The question is which share of Ga replaced by Al brings the band gap of Ga2O3 (R-3c) to 5.8 eV within 0.2 eV. It is answered by runs with r2SCAN in the unnamed plane-wave code. Results can be obtained at 0, 25, 50, 75 and 100 % only.

The search begins at 50 %, which gives 4.8 eV. The value is too low. A single run gives no direction, so the next try is at 0 %. The result is 3.6 eV.

The linear estimate from the last two runs is about 92 %. The next run uses the nearest available setting, 100 %, and gives 7.1 eV. The results at 50 % and 100 % lie on either side of the target. The run at 75 % lies between them and gives 5.8 eV. This is within the tolerance. The search ends.